Matching a wanted mean nearest-neighbour distance across crystals that contain palladium

Calculations with PBEsol in the unnamed plane-wave code, one candidate at a time, look for a mean nearest-neighbour distance of 2.2311 Å within 0.0070 Å among 13 crystals that contain palladium. The candidates with their known mean atomic mass:

| candidate | mean atomic mass (u) |
|---|---|
| NiPdW2 (Pmmm) | 133 |
| Pd2Ir2SiGe (P-6m2) | 116 |
| Mn2ZnPd (P4/mmm) | 70 |
| FePdSn4 (I422) | 106 |
| Ni5Pd (C2/m) | 67 |
| PdPt3Se8 (R-3) | 110 |
| MnFeNi5Pd (Immm) | 64 |
| CoNiPd2Pt2 (P4mm) | 120 |
| Cu2Pd (I4/mmm) | 78 |
| NiPd2PtGe4 (Pm) | 95 |
| SrPdS2O (Cmcm) | 55 |
| PdPtI4 (Pc) | 135 |
| Fe2CoPd2 (I4mm) | 77 |

In earlier results for crystals that contain palladium, mean atomic masses and mean nearest-neighbour distances mostly rise together: a higher mean atomic mass usually means a larger mean nearest-neighbour distance. This guides the choice.

Candidate 1 is Fe2CoPd2, with a mean nearest-neighbour distance of 2.5234 Å. Above the target, so a lower mean atomic mass is tried next. SrPdS2O, at 55 u, gives 2.2342 Å. Match found after two runs: this crystal meets 2.2311 Å within tolerance.